The task is to find the biaxial strain in the (100) plane giving Sb2Se3 (Pnma) a strain normal to the plane of -0.71 %, to within 0.10 %. Runs are done with PET-OMat-S+D3(BJ) in UPET. Calculations can be run at -1.5, -0.75, +0.75 and +1.5 % and at no other settings.

Starting at -0.75 % gives 0.70 %. It is known that a crystal that is stretched in a plane usually gets thinner across it. With the value too high, the next setting is +0.75 %, and it gives -0.66 %. This is within tolerance of the target, so the search ends.